This section searches 14 crystals that contain indium for a maximum zone-centre phonon frequency without LO shift of 202 cm⁻¹, within 20 cm⁻¹. Each candidate is calculated in turn with PBEsol in VASP. The table shows the bulk modulus for each candidate. These values were obtained in earlier calculations.

\begin{tabular}{lrr}
\hline
candidate & structure & bulk modulus (GPa) \\
\hline
YAl2InN4 & P-42m & 156 \\
AlGa2InO6 & R3 & 203 \\
In2Au & CdI2 type & 53 \\
ScInN2 & C2/m & 195 \\
MgInNi2 & Heusler & 122 \\
InAs & Pa-3 & 55 \\
GaIn2Cu3O6 & C2/m & 144 \\
Ga2InAs3 & Imm2 & 63 \\
InCu3 & Cu3Au type & 132 \\
GaIn3As3P & R3m & 60 \\
GaIn2P3 & I-4m2 & 72 \\
YAl2InN4 & I-4 & 157 \\
InAuO2 & P6\_3/mmc & 136 \\
GaIn2As2P & I-4m2 & 63 \\
\hline
\end{tabular}

For crystals that contain indium, earlier results link bulk modulus and maximum zone-centre phonon frequency without LO shift. A higher value of one mostly comes with a higher value of the other. The choice of candidates follows this. The search starts with YAl2InN4 (I-4). The result is 673 cm⁻¹. This is above the target. The next crystal is In2Au, whose bulk modulus of 53 GPa is lower. It gives 145 cm⁻¹. The result is too low. So the search turns to a higher bulk modulus. The choice is GaIn2P3, at 72 GPa. Its result is 341 cm⁻¹. By a straight line through the last two points, the target lies near a bulk modulus of 59 GPa. Of the candidates left, GaIn3As3P is closest, with 60 GPa. It yields 311 cm⁻¹. The result is too high. So the search turns to a lower bulk modulus. The choice is InAs, at 55 GPa. Its result is 215 cm⁻¹. The target of 202 cm⁻¹ is reached within the tolerance. This crystal is the answer, found after five runs.